Among 12 crystals of the CsCl type, a crystal with a bulk modulus of 34.4 GPa, within 8.0 GPa, is sought. Calculations with MACE-MPA-0 in MACE are carried out for one candidate after another.

Values of the mean nearest-neighbour distance from earlier calculations are given below for all candidates.

\begin{tabular}{lr}
\hline
candidate & mean nearest-neighbour distance (Å) \\
\hline
LaHg & 3.395 \\
ZrRh & 2.861 \\
FeRu & 2.567 \\
MgAu & 2.859 \\
TiRu & 2.665 \\
LuAu & 3.058 \\
NbMo & 2.800 \\
HfCu & 2.798 \\
BeCo & 2.240 \\
LiPd & 2.596 \\
LiMg & 2.977 \\
LiPb & 3.096 \\
\hline
\end{tabular}

A trend known from earlier results for crystals of the CsCl type was used: a larger mean nearest-neighbour distance mostly goes with a lower bulk modulus.

The search begins with HfCu, which gives 120.6 GPa.

The last value lies above the target. Moving to a larger mean nearest-neighbour distance, LiPb (3.096 Å) is calculated, and 30.3 GPa is obtained.

The target 34.4 GPa is thereby met, so this crystal was taken as the one looked for.